This section determines the pressure at which the mean nearest-neighbour distance of Lu2ScAlO6 (I4/m) reaches 1.9577 Å, within 0.0010 Å. The question is answered by calculations with r2SCAN in VASP. Results can be obtained at 0, 3, 6 and 9 GPa, and at no other settings.

The starting point is 0 GPa, which gives 1.9668 Å.

It is known that pressure usually brings the atoms closer together. As the value at this stage is too high, the search proceeds to 3 GPa, which gives 1.9584 Å.

The result is therefore close enough to the target of 1.9577 Å, and the search ends after two runs.